## Finding the biaxial strain in the (001) plane that gives AlAgMo2O8 (P2) a wanted band gap

For AlAgMo2O8 (P2), we search for the biaxial strain in the (001) plane that yields a band gap of 0.844 eV, allowing a deviation of 0.010 eV. Each trial is a calculation with PBE in SIESTA 5.4.2. For this question we are restricted to runs at -4.5, -3, -1.5 and 0 %.

Starting at −1.5 %, we obtain 0.932 eV. The result is too high, but a single run leaves the direction open. A second calculation at 0 % gives 1.032 eV. If the last two results are joined by a straight line, the target falls at about −2.8 %. The closest setting on offer is −3 %, which gives 0.842 eV. The result is close enough to the target value of 0.844 eV to fall within the tolerance, and the search is complete after three runs.